Biaxial strain in the (0001) plane as a control on the maximum atomic spin moment of VSnSe2S2 (P3m1)

The aim is to find the biaxial strain in the (0001) plane at which VSnSe2S2 (P3m1) attains a maximum atomic spin moment of 1.372 μB, to within 0.004 μB. Calculations with r2SCAN+D3(BJ) in VASP 6.6.1 provide the answer. We restrict the runs to -1.6, -0.8, 0, +0.8 and +1.6 %, and no intermediate settings are computed.

At +1.6 %, the first calculation yields 1.443 μB. With the first run at the edge of the range and its value too high, every remaining candidate lies on one side. The search turns to +0.8 % and obtains 1.411 μB.

The two most recent runs define a straight line that meets the target at about -0.17 %. The run at 0 %, the nearest available setting, gives 1.387 μB. From the last two runs, a linear estimate gives about -0.50 %. The nearest setting we can use is -0.8 %, which yields 1.372 μB. The value now falls within the tolerance, which ends the search after four runs.